Among 8 crystals that contain silicon, one with a maximum zone-centre phonon frequency without LO shift of 723.1 cm⁻¹, within 20.0 cm⁻¹, was searched for by calculating candidates one by one with PET-OMAD-S in UPET.

Values of the mean nearest-neighbour distance from earlier calculations are available for all candidates and are collected in the table below.

```
candidate              mean nearest-neighbour distance (Å)
Ti10SiGe5 (Amm2)                                    2.5570
SiGePbN4 (I2_12_12_1)                               1.8185
Ta4V6SiGe (P-3m1)                                   2.5685
Nb2SiC (R-3m)                                       2.3148
Si7Ge8Sn (P-4m2)                                    2.4163
ZrSi5N8 (Pm)                                        1.7531
Si5Ge6Sn (Cm)                                       2.4077
WMo3Si8 (Immm)                                      2.5900
```

Earlier results for crystals that contain silicon show that those with a larger mean nearest-neighbour distance mostly have a lower maximum zone-centre phonon frequency without LO shift, and this trend guided the choice of candidates.

1. For Si5Ge6Sn, the first candidate, the calculated maximum zone-centre phonon frequency without LO shift is 396.1 cm⁻¹.
2. The result falls short of the target. Moving to a smaller mean nearest-neighbour distance, we calculated SiGePbN4 (1.8185 Å) and obtained 861.6 cm⁻¹.
3. Next, Nb2SiC was chosen for its larger mean nearest-neighbour distance of 2.3148 Å, since the previous value was too high. It yields 644.5 cm⁻¹.

With the results in hand and the search rule applied, the wanted crystal is expected to have a mean nearest-neighbour distance between 1.8185 Å and 2.3148 Å. Among the candidates not yet tried, none lies in that range, and the search therefore ends here. The closest value was found for Nb2SiC, namely 644.5 cm⁻¹.